# Screening crystals that contain zinc for a given maximum atomic spin moment

Target: maximum atomic spin moment = 4.0 μB ± 0.2 μB. Candidates: 9 crystals that contain zinc. Method: PBE+U in VASP, one candidate per run. Values of volume per atom for the candidates, from earlier calculations:

```
candidate              volume per atom (Å³)
V2Zn2CrO8 (Cmce)                       11.6
K2Mn4Zn2O7 (P4_2/mnm)                  14.6
ZnCrAg2F7 (Imma)                       14.1
Eu6Zn23Si (Fm-3m)                      19.6
CsZnFeF6 (Imma)                        16.6
Eu3ZnCo3 (Cmcm)                        21.9
Li3VZn4O8 (C2/m)                        9.7
VMnZn2F10 (P2_1/c)                     13.4
K4ZnNi3F12 (Im-3m)                     13.6
```

The choice is guided by earlier results for crystals that contain zinc, in which a larger volume per atom was mostly accompanied by a larger maximum atomic spin moment.

Run 1: V2Zn2CrO8, 3.1 μB. Since the value lies below the target, VMnZn2F10 is chosen for its larger volume per atom of 13.4 Å³. It yields 3.9 μB. This is the crystal sought. The search is complete after two runs.